We searched 12 sheets that contain tin for a minimum direct gap of 1.175 eV (within 0.100 eV). The minimum direct gap of each candidate was computed in turn with rVV10 in the unnamed plane-wave code. Earlier calculations give the mean nearest-neighbour distance for every candidate, as summarised in the following table.

```
candidate	form	mean nearest-neighbour distance (Å)
GeSnF4	single layer	2.008
FeSn2C6N6	single layer	1.357
SnTe	2 layers	3.027
SnO	single layer	2.163
SnPb3O4	3 layers	2.294
SnPb5O6	2 layers	2.301
Sn2AsPCl2	single layer	2.444
CdSnSeS	2 layers	2.640
GeSnSeS	4 layers	2.586
Pt2Sn3S10	single layer	2.508
SnSb2Te4	2 layers	3.114
GeSnSb4Se8	2 layers	2.857
```

Earlier results for sheets that contain tin show that those with a larger mean nearest-neighbour distance mostly have a smaller minimum direct gap, and we use this to guide the choice among them. The search starts with FeSn2C6N6, which gives 3.428 eV. The result exceeds the target, which points to a larger mean nearest-neighbour distance. We therefore take SnO (2.163 Å) and obtain 2.867 eV. This is too high, so we turn to a crystal with a larger mean nearest-neighbour distance: GeSnSb4Se8, whose mean nearest-neighbour distance is 2.857 Å. It gives 0.268 eV. The last two results, joined by a straight line, suggest a mean nearest-neighbour distance of about 2.615 Å. Among the remaining crystals, CdSnSeS with 2.640 Å is closest. Its result is 0.803 eV. A straight line through the last two results puts the target at a mean nearest-neighbour distance of about 2.489 Å. Of the candidates left, Pt2Sn3S10 comes nearest, with 2.508 Å, and it gives 1.525 eV. Following a straight line through the previous two results, the target lies at a mean nearest-neighbour distance of about 2.572 Å. We therefore take GeSnSeS, whose mean nearest-neighbour distance of 2.586 Å is closest among the rest, and obtain 0.926 eV. Our results, together with the rule that guided the search, narrow the mean nearest-neighbour distance of the wanted crystal to a window from 2.508 Å to 2.586 Å. No untried candidate lies in that window, so the search ends here after six runs. The closest result was 0.926 eV for GeSnSeS.